The question is which of 14 crystals that contain bismuth has a longitudinal speed of sound of 3.1 km/s, within 0.1 km/s. The longitudinal speed of sound is calculated for one candidate at a time with SevenNet-0 in SevenNet 0.13.0.

Earlier calculations give the mean nearest-neighbour distance of each candidate. The table lists these values.

| candidate | mean nearest-neighbour distance (Å) |
|---|---|
| Sc2TiBiO6 (R3) | 2.07 |
| GaBi3O6 (R3) | 2.14 |
| ScFeBi2O6 (R3) | 2.09 |
| Sn4Bi3SbO14 (R-3m) | 2.15 |
| AlIn3Bi2P2 (P1) | 2.61 |
| LiGe2BiO6 (P4/mmm) | 2.04 |
| In2BiAs (P-4m2) | 2.78 |
| Ca2NbBiO6 (Amm2) | 2.03 |
| La4BiSb (I4mm) | 3.33 |
| Lu2YBi3O9 (P31m) | 2.30 |
| ScBiSb2Te3Se3 (Pm) | 2.83 |
| Li2NbBiO6 (R-3) | 2.01 |
| LiMgBi (half-Heusler) | 2.86 |
| TaPb2BiO6 (R-3) | 2.17 |

Among crystals that contain bismuth, a larger mean nearest-neighbour distance mostly goes with a lower longitudinal speed of sound. This rule comes from earlier results. It is used to pick the next candidate.

For ScFeBi2O6, the first candidate, the longitudinal speed of sound is 4.2 km/s. This is above the target. The next candidate should have a larger mean nearest-neighbour distance. The choice is Lu2YBi3O9 (2.30 Å), which gives 4.1 km/s. The target is lower. Hence AlIn3Bi2P2 is tried, whose mean nearest-neighbour distance is larger at 2.61 Å. Its value is 3.1 km/s. This result meets the target of 3.1 km/s. The search ends with this crystal.